The aim is to find the strain along [010] under uniaxial stress at which W5Si9Ge (Fmm2) has a density of 10.06 g/cm³, within 0.01 g/cm³. The runs use PBE in VASP. The possible settings are -2.4, -1.6, -0.8 and 0 %. Values between them were not calculated.

The first run, at 0 %, gives 9.95 g/cm³.

So far the value was too low. The search moved to -0.8 % because stretching a crystal usually lowers its density. This run gave 10.00 g/cm³.

By a linear estimate, the target lies at about -1.76 %. The run is made at -1.6 %, the nearest possible setting. It yields 10.06 g/cm³.

The value is within the tolerance of the target, so the search stopped.